The task is to identify which of 10 crystals that contain indium has a band gap of 2.79 eV, within 0.10 eV. The band gap is calculated with r2SCAN in GPAW, one candidate at a time.

For each candidate, the mean nearest-neighbour distance is available from earlier calculations. The values are as follows.

```
candidate	mean nearest-neighbour distance (Å)
In2CdTe4 (Ama2)	2.79
LiInAg2 (Heusler)	2.85
AlIn3SbAs2P (Amm2)	2.53
AlIn3 (Cu3Au type)	3.23
Ga3InB4O12 (R32)	1.50
GaInTe3 (P6_3/mmc)	2.83
AlGaIn2O6 (R3)	1.98
AlGaInBiSb4 (I-4)	2.75
ZnIn2Se4 (I-42m)	2.50
LuInCuAu (F-43m)	2.90
```

In earlier results for crystals that contain indium, the crystals with a larger mean nearest-neighbour distance mostly have a smaller band gap. The search makes use of this.

1. The search begins with AlIn3SbAs2P, which gives 0.41 eV.
2. The value is below the target. A smaller mean nearest-neighbour distance is therefore sought, and Ga3InB4O12 (1.50 Å) is calculated next, giving 3.22 eV.
3. This is too high, so a crystal with a larger mean nearest-neighbour distance is taken next. The choice is AlGaIn2O6, with a mean nearest-neighbour distance of 1.98 Å, and it gives 2.77 eV.

The target is met by AlGaIn2O6, whose calculated value is 2.77 eV.